This search looks for the strain along [001] under uniaxial stress that gives ZnNiCu2 (P4/mmm) a mean nearest-neighbour distance of 2.5239 Å, within 0.0007 Å. All runs use r2SCAN in the unnamed plane-wave code. The available settings are -3, -1.5, 0, +1.5 and +3 %. No others can be run.

Starting point: -1.5 %. Result: 2.5225 Å.

This is too low. One run does not show which way to go, so a second run is made at -3 %. It gives 2.5242 Å.

The target was 2.5239 Å. This result is within the tolerance. No further runs are needed.

An interpolated estimate for exactly 2.5239 Å: about -2.74 %.